Target: mean nearest-neighbour distance of ZnGeO3 (R-3) at 1.885 Å ± 0.001 Å. Variable: biaxial strain in the (11-20) plane. Method PBEsol, program Quantum ESPRESSO 7.5. Runs are available only at -2.25, -1.5, -0.75 and 0 %.

Initial setting 0 %, result 1.903 Å. −0.75 % was chosen next because stretching a crystal usually moves its atoms apart and the value so far is too high. It gives 1.897 Å.

A line through the last two results gives about −2.25 %. Nearest setting is −2.25 %, result 1.885 Å. This is within the tolerance around the target of 1.885 Å, so the search ends here after three runs.